The question here is at which biaxial strain in the (001) plane the volume per atom of SiGe (zinc blende) reaches 21.696 Å³, within 0.020 Å³. It is answered with PBE calculations in VASP. For this question the available runs cover -1.5, -1, -0.5 and 0 % only.

A first calculation at 0 % returns 22.128 Å³. Given that stretching a crystal usually gives it more volume, a result that is too high calls for a move toward -0.5 %. The run there gives 21.986 Å³. A straight line through the last two runs reaches the target at about -1.52 %. The nearest available setting is -1.5 %, which gives 21.699 Å³. This meets the target of 21.696 Å³ within the tolerance, and the search is complete.